We determine the share of Mo replaced by Nb for which the mean nearest-neighbour distance of MoS2 (P6_3/mmc) comes to 2.419 Å, within 0.002 Å, by a sequence of calculations with r2SCAN+rVV10 in the unnamed plane-wave code. At settings other than 0, 25, 50, 75 and 100 %, no runs could be done.

At 0 %, the first calculation yields 2.403 Å. The first run was made at one end of the available range of settings, and its value was too low. Only settings on one side therefore remain, and the next run, at 25 %, gives 2.413 Å.

Drawing a straight line through the two most recent results gives an estimate of about 40 %. At the nearest available setting, 50 %, the value is 2.422 Å. Between the adjacent settings 25 % and 50 % the result passes the target of 2.419 Å without either value lying within the tolerance. The nearest result is that of 50 %, 2.422 Å. Interpolating linearly, the target would be reached at about 42 %.